Target mean nearest-neighbour distance for YSe (rock salt): search over pressure

At which pressure does the mean nearest-neighbour distance of YSe (rock salt) come to 2.8161 Å, within 0.0020 Å? Calculations with PBEsol in VASP 6.6.1 are used to answer this. Calculations are available only at the following settings: 0, 1, 2, 3 and 4 GPa.

Starting at 0 GPa, the calculation returns 2.8458 Å. It is known that pressure usually brings the atoms closer together. As the value was too high, the search moved to 1 GPa, and the result was 2.8353 Å.

A linear estimate based on the last two runs points to about 2.8 GPa, and the nearest available setting, 3 GPa, yields 2.8155 Å. This meets the target within the tolerance. In total, three runs were needed.